### The biaxial strain in the (001) plane that gives Zn3Cd2TeSe4 (Imm2) a chosen in-plane stress

We seek the biaxial strain in the (001) plane for which the in-plane stress of Zn3Cd2TeSe4 (Imm2) equals -0.8 GPa within 0.2 GPa. The calculations are done with revPBE using SIESTA. Only the settings -3, -1.5, +1.5 and +3 % were available for the runs.

The starting point is +3 %. It gives 1.4 GPa. The value obtained so far is too high. Since more stretching needs more tensile stress, the search moves to -1.5 %. This run gives -0.8 GPa. The result is within the tolerance. No further runs are needed.